### Searching crystals that contain hafnium for a given band gap

Find which of 14 crystals that contain hafnium has a band gap within 0.1 eV of 0.7 eV. Each candidate is calculated in turn, using LAK in VASP. The crystal structures had previously been relaxed with r2SCAN+D3(BJ).

For every candidate the mean atomic mass is known in advance:

```
candidate  structure  mean atomic mass (u)
Hf4SeS7         P3m1                 84.78
HfSnTe2S2       P2/m                102.75
Hf2SeS3         Imm2                 88.69
HfSnTe3S          Pm                118.68
HfPtTe4         P2/m                147.33
HfSe2      CdI2 type                112.14
HfSnTeS3          Pm                 86.83
ZrHfSnTe6       P3m1                128.22
HfSnS4          P2/m                 70.91
ZrHf4Se10       C2/m                106.33
HfSnTe4         P2/m                134.60
Zr2HfSnS8         Cm                 61.34
HfTiSe4         P2/m                 90.37
Zr3HfS8         C2/m                 59.05
```

For crystals that contain hafnium, earlier results show the band gap is mostly smaller where the mean atomic mass is higher. That points the way.

1. We begin with Hf2SeS3, which gives 0.5 eV.
2. The value is too low. Moving to a lower mean atomic mass, HfSnS4 (70.91 u) gives 0.7 eV.

We have found the crystal matching 0.7 eV, after two runs.